Picking from crystals of space group P2/m by effective electron mass

Here the task is to find, among 11 crystals of space group P2/m, a crystal whose effective electron mass is 0.8 mₑ, with a tolerance of 0.1 mₑ. Each candidate is calculated separately with PBEsol, running VASP 6.6.1.

From earlier calculations I already know the band gap of each candidate:

```
candidate   band gap (eV)
BaCaMg4Bi4           0.41
Sc4Al3InN8           0.72
CaBrCl               4.72
CsRbAu2Te2           0.96
Sc4Ga3InN8           0.79
HfGe2SnO8            1.36
NaLi2F3              7.50
Na4MgCdCl8           3.98
Hf3SiO8              2.91
RbMg4ScAs4           0.38
Y2GaInN4             1.60
```

Earlier results for crystals of space group P2/m show that those with a larger band gap mostly have a larger effective electron mass. I use this to guide my choice. For CaBrCl, the first candidate, I find 0.6 mₑ. Too low, then. I move to NaLi2F3, whose band gap is larger at 7.50 eV, and get 0.7 mₑ. This is near enough to 0.8 mₑ, and I take this crystal as the one sought.